Using VASP 6.6.1 with LDA, I determine which of 10 crystals of space group C2 has a minimum direct gap of 4.09 eV, to within 0.10 eV, by calculating one candidate after another. I took the crystal structures from a previous relaxation with PBEsol. I use the known mean atomic mass of each candidate, given in this table:

| candidate | mean atomic mass (u) |
|---|---|
| Hf2CO6 | 52 |
| SiO2 | 20 |
| GeO2 | 35 |
| Si2SnO6 | 30 |
| ZnSi2SnO7 | 32 |
| Hf2SnO6 | 64 |
| Si3CO8 | 19 |
| ScGaSi2O7 | 26 |
| CO2 | 15 |
| HfTiO4 | 48 |

Earlier results for crystals of space group C2 show that those with a higher mean atomic mass mostly have a smaller minimum direct gap. I use this to guide the choice of the next candidate.

My first calculation is for HfTiO4. It gives 2.73 eV. Too low. The next candidate has a lower mean atomic mass: ZnSi2SnO7 (32 u). The result is 3.22 eV. The last value is too low. I continue with SiO2, whose mean atomic mass of 20 u is lower, and get 5.54 eV. The last value is too high. I continue with Si2SnO6, whose mean atomic mass of 30 u is higher, and get 3.43 eV. Drawing a straight line through the last two results gives a mean atomic mass of about 27 u for the target. Of those left, ScGaSi2O7 is closest, at 26 u. The result is 4.10 eV. That matches the target of 4.09 eV within the tolerance, and I stop after five runs.